Aim: to find the biaxial strain in the (100) plane at which the density of WMoTe4 (Cm) reaches 8.44 g/cm³, within 0.02 g/cm³. Method: rev-vdW-DF2 calculations in VASP 6.6.1. The protocol allows calculations at -1, 0, +1 and +2 % and at no intermediate or further settings.

Starting at 0 %, the calculation yields 8.55 g/cm³.

At this stage the result is too high, and stretching a crystal usually lowers its density. Setting +1 % is therefore run next. It gives 8.44 g/cm³.

With this result inside the tolerance, the search is concluded.